### Screening crystals that contain copper by their volume per atom

Our task is to find a crystal. It should have a volume per atom of 19.08 Å³, within 0.40 Å³. The candidates are 8 crystals that contain copper, and we calculate them one by one with PBE+D3(BJ) in Quantum ESPRESSO.

We already know the mean atomic mass of each candidate. They are shown in the table below.

| candidate | structure | mean atomic mass (u) |
|---|---|---|
| AlCuBr2Cl2 | Cm | 53.54 |
| Ca2CuBr2O2 | I4/mmm | 47.93 |
| GaCuSe2 | I-42d | 72.80 |
| GaCuTe2 | I-42d | 97.12 |
| CuSO3 | P2_1/m | 28.72 |
| CuSe | Cmcm | 71.26 |
| GaCuH4O4 | P2/m | 20.13 |
| CuAsCl4 | C2/m | 46.71 |

We can use earlier results for crystals that contain copper. In these, a higher mean atomic mass usually comes with a larger volume per atom. So the mean atomic mass helps us choose. The search starts at GaCuH4O4. There the volume per atom is 8.45 Å³. This result is too low. So we pick a crystal with a higher mean atomic mass. We choose GaCuSe2, whose mean atomic mass is 72.80 u. It gives 21.66 Å³. A linear estimate from the last two results places the target near a mean atomic mass of 62.51 u. The closest remaining candidate is CuSe, at 71.26 u, giving 19.14 Å³. The target is reached with CuSe. Its calculated value is 19.14 Å³. We used three runs in total.